# Biaxial strain in the (0001) plane as a route to a target mean nearest-neighbour distance in Ta2Nb2CN3 (P3m1)

For Ta2Nb2CN3 (P3m1), we seek the biaxial strain in the (0001) plane at which the mean nearest-neighbour distance comes to 2.206 Å within 0.001 Å, using PBE calculations in VASP. Calculations are available only at 0, +0.5, +1 and +1.5 %, so the answer must be chosen from these settings.

Starting at +1.5 % gives 2.214 Å. Because stretching a crystal usually moves its atoms apart, a value that is too high calls for a move to +1 %. That setting gives 2.210 Å.

The last two points, joined by a straight line, meet the target at roughly +0.50 %. The closest available setting is +0.5 %, with a result of 2.206 Å. This agrees with the target of 2.206 Å within the tolerance, so the search ends after three runs.